Exercise: at which biaxial strain in the (001) plane does the volume per atom of ZrHfNb2O8 (P-4m2) reach 10.745 Å³, within 0.040 Å³? Calculations with PBE in VASP answer this. Runs are possible only at -3, -1.5, 0, +1.5 and +3 %.

Start at 0 %: the result is 11.060 Å³. With the value too high and given that stretching a crystal usually gives it more volume, the search moves to -3 %. Result: 10.607 Å³. A linear estimate gives about -2.1 %. The nearest setting that can be run is -1.5 %. It gives 10.822 Å³. The target 10.745 Å³ falls between the results for the adjacent settings -3 % and -1.5 %, and neither lies within the tolerance. The closest result is 10.822 Å³, for -1.5 %. A linear estimate gives about -2.0 %.